### Crystals that contain aluminium: locating a crystal with a prescribed band gap

We searched 12 crystals that contain aluminium for a crystal whose band gap equals 1.013 eV to within 0.100 eV, calculating one candidate at a time with PBE in Quantum ESPRESSO. Values of the formation energy from earlier calculations are given for all candidates in the table that follows.

| candidate | formation energy (eV/atom) |
|---|---|
| TaAl2Pt (I4/mmm) | −0.30 |
| AlIn2Bi3 (P3m1) | 0.04 |
| ScZn2Al3O8 (Cm) | −2.58 |
| Al5Co3Rh2 (P-6m2) | 0.01 |
| K2LiAlF6 (Fm-3m) | −3.20 |
| Al2FeRuO6 (C2/m) | −1.07 |
| Sc2Al3GaIn2O12 (R3) | −2.56 |
| AlInBi2 (R-3m) | 0.12 |
| Al4Sb3As (P-43m) | −0.23 |
| AlIn6P7 (R3m) | −0.28 |
| AlInS3 (P6_3/mmc) | −0.73 |
| Al5In2As5P2 (R3m) | −0.42 |

Among crystals that contain aluminium, earlier results showed that the band gap was mostly smaller where the formation energy was higher, and candidates were chosen accordingly.

1. The initial candidate, Al5In2As5P2, gave a band gap of 0.743 eV.
2. The result was too low, so a crystal with a lower formation energy was chosen next: AlInS3, with a formation energy of −0.73 eV/atom. It gave 0.951 eV.

This matched the target of 1.013 eV within the tolerance, so this crystal was the one being looked for.